The task is to find, among 10 crystals of space group Immm that contain nitrogen, one whose band gap is 1.1 eV, within 0.1 eV. Candidates are calculated one after another with LDA in SIESTA. We start from the mean nearest-neighbour distance of each candidate, known from earlier calculations:

\begin{tabular}{lr}
\hline
candidate & mean nearest-neighbour distance (Å) \\
\hline
Nb2WCN2 & 2.156 \\
Sc2GaN3 & 2.158 \\
Al2InN3 & 2.037 \\
Al2GaN3 & 2.020 \\
Sc2InN3 & 2.205 \\
In3Sb2N & 2.545 \\
Ti2MoN3 & 2.080 \\
YAl2N3 & 2.056 \\
Sc2AlN3 & 2.113 \\
Sc4InN5 & 2.202 \\
\hline
\end{tabular}

For crystals of space group Immm that contain nitrogen, earlier results show that the band gap is mostly smaller where the mean nearest-neighbour distance is larger. We let this guide the search.

For In3Sb2N, the first crystal calculated, the band gap is 0.0 eV. That's too low, so next is a crystal with a smaller mean nearest-neighbour distance: Sc2InN3, at 2.205 Å. It gives 1.0 eV. The result is close enough to 1.1 eV, so we have found the crystal we were after.